# The lattice parameter a of Cd4TeS3 (Amm2) as a function of share of S replaced by Se: work so far

For Cd4TeS3 (Amm2), the task is to tune the share of S replaced by Se until the lattice parameter a is 4.4344 Å, within 0.0070 Å. Each setting is calculated with PBE in CP2K. We can run the calculation at 0, 33.3, 66.7 and 100 %, but not at settings between these values.

The first run, at 100 %, gives 4.4832 Å. The first run already used the setting at the end of the range, and its value came out too high. Only settings on one side remain, so the next run used 33.3 %, which gave 4.3860 Å. Taking a straight line through the last two runs, we expect the target near 67 %. The run at 66.7 %, the nearest setting available, gives 4.4329 Å. That meets the target of 4.4344 Å within the tolerance, which ends the search after three runs.